# Pressure and the mean nearest-neighbour distance of SiS2 (P3_221)

At which pressure does the mean nearest-neighbour distance of SiS2 (P3_221) reach 2.1267 Å, within 0.0009 Å? Calculations with PBEsol in the unnamed plane-wave code answer this. We can compute results at 0, 1.5, 3 and 4.5 GPa, and at no other setting.

We start at 0 GPa. The result is 2.1438 Å.

The current result is too high. Because pressure usually brings the atoms closer together, the search turned to 1.5 GPa, which gave 2.1374 Å.

A linear estimate from the last two runs points to about 4.0 GPa. We run the closest setting, 4.5 GPa, and get 2.1265 Å.

This meets the target of 2.1267 Å within the tolerance. The search ends after three runs.